**Matching a target elastic constant C12 within crystals of space group R3m**

Among 11 crystals of space group R3m, we look for an elastic constant C12 of 23.7 GPa, within 4.0 GPa, by computing one candidate at a time with PBE in the unnamed plane-wave code. Earlier calculations provide the mean nearest-neighbour distance of each candidate, listed in the following table.

| candidate | mean nearest-neighbour distance (Å) |
|---|---|
| V2MnCoBi2 | 2.499 |
| GaIn4P5 | 2.518 |
| V2MnCoSb2 | 2.471 |
| ZnInTlO4 | 2.104 |
| Ti2GaNi2P | 2.386 |
| Be3HgTe2S2 | 2.326 |
| V2MnCoP2 | 2.296 |
| GaIn3As2P2 | 2.534 |
| CsTlPtBr3Cl3 | 2.670 |
| Al2Ga3AsP4 | 2.393 |
| V2MnCoAs2 | 2.359 |

The choice of candidates follows a trend seen in earlier results for crystals of space group R3m. In these, a larger mean nearest-neighbour distance usually comes with a lower elastic constant C12. Ti2GaNi2P comes first, with a calculated elastic constant C12 of 98.1 GPa. The value exceeds the target. We therefore choose CsTlPtBr3Cl3, whose mean nearest-neighbour distance is larger at 2.670 Å, and obtain 5.3 GPa. A linear estimate from the last two results places the target near a mean nearest-neighbour distance of 2.614 Å. The nearest remaining candidate, GaIn3As2P2 with 2.534 Å, yields 35.5 GPa. The results to date and the search rule narrow the mean nearest-neighbour distance of the wanted crystal to the range from 2.534 Å to 2.670 Å. No candidate that we have not yet tried falls within it, so the search stops after three runs. The closest value comes from GaIn3As2P2, at 35.5 GPa.